Maximum zone-centre phonon frequency without LO shift target across crystals that contain tantalum

Search across 10 crystals that contain tantalum. Target maximum zone-centre phonon frequency without LO shift: 370.90 cm⁻¹ ± 10.00 cm⁻¹. Each candidate is run with WC in SIESTA 5.4.2. Mean nearest-neighbour distance of the candidates, from earlier calculations:

| candidate | structure | mean nearest-neighbour distance (Å) |
|---|---|---|
| TaFeSb | half-Heusler | 2.56 |
| TaNbAl6 | Cmmm | 2.71 |
| Ta2Al3Co | R-3m | 2.59 |
| TaNb2VN4 | Pmm2 | 2.16 |
| TaSi | rock salt | 2.56 |
| Li2TaSe2 | P-4m2 | 2.58 |
| Ta2S5 | I4/mmm | 2.31 |
| TaNb2 | cubic Laves | 2.84 |
| TaB | rock salt | 2.28 |
| Ta4GeC3 | P-43m | 2.15 |

Guide for the selection: in earlier results for crystals that contain tantalum, mean nearest-neighbour distances and maximum zone-centre phonon frequencies without LO shift mostly move in opposite directions.

Run 1, TaNb2VN4: 655.88 cm⁻¹. The result is above target, so Ta2Al3Co, with a larger mean nearest-neighbour distance of 2.59 Å, is next. It gives 563.13 cm⁻¹. Result too high. Next candidate TaNb2, mean nearest-neighbour distance 2.84 Å, larger than before. Result 362.67 cm⁻¹. This crystal meets the target within tolerance. The search stops here.